For NaO3 (I4/mcm), the aim is a formation energy of -0.648 eV/atom, within 0.005 eV/atom, and the share of Na replaced by Rb needed for it is sought through calculations with PBE in SIESTA 5.4.2. Runs could be performed at 0, 25, 50, 75 and 100 % and at no other settings.

To begin with, a run at 100 % gives -0.708 eV/atom. With the first run placed at the extreme end of the range and its result too low, the search could only move in one direction. 50 % was therefore tried next, giving -0.659 eV/atom. Going further in the same direction, a run at 25 % gives -0.636 eV/atom. No setting met the target. The neighbouring settings 25 % and 50 % bracket the target of -0.648 eV/atom, but neither result falls within the tolerance. The closer of the two is 50 %, with -0.659 eV/atom, and a straight line between the two results reaches the target at about 38 %.